### Finding the biaxial strain in the (001) plane that gives CoPt3Si3Ge (Pm) the wanted volume per atom

At what biaxial strain in the (001) plane does the volume per atom of CoPt3Si3Ge (Pm) come to 14.248 Å³ (within 0.010 Å³)? To find out, we ran r2SCAN calculations in VASP. Only a fixed set of settings is available for runs, namely -1.5, -1, -0.5 and 0 %.

The first run, at -0.5 %, gives 14.397 Å³.

The value so far is too high. Since stretching a crystal usually gives it more volume, the next setting to try is -1 %, and it gives 14.322 Å³.

A linear estimate from the last two runs gives about -1.49 %. The nearest setting we can use is -1.5 %, and it gives 14.246 Å³.

With that, the result is inside the tolerance and no further runs are needed.